For Al3InN4 (Pm-3m), the pressure is sought at which its band gap comes to 2.021 eV, within 0.010 eV, by means of PBEsol+D3(BJ) calculations performed with PySCF 2.15.1. Structural relaxation had been performed earlier with LDA, and the resulting crystal structures were used as they were. Calculations are available only at 0, 3, 6 and 9 GPa, so the answer can be given only in terms of these settings.

The first run, at 0 GPa, gives 1.950 eV.

With the first run at one end of the range producing a value that was too low, only settings lying on one side were left to examine. Of these, 3 GPa came next, and the result was 2.002 eV.

This is closer to the target but still short of it, and the search therefore continues in the same direction at 6 GPa, which yields 2.052 eV.

The search ends without a setting that meets the tolerance. The target of 2.021 eV lies between the results at the neighbouring settings 3 GPa and 6 GPa, yet neither comes close enough, the nearer being 3 GPa with 2.002 eV. A straight line between the two results would reach the target at about 4.1 GPa.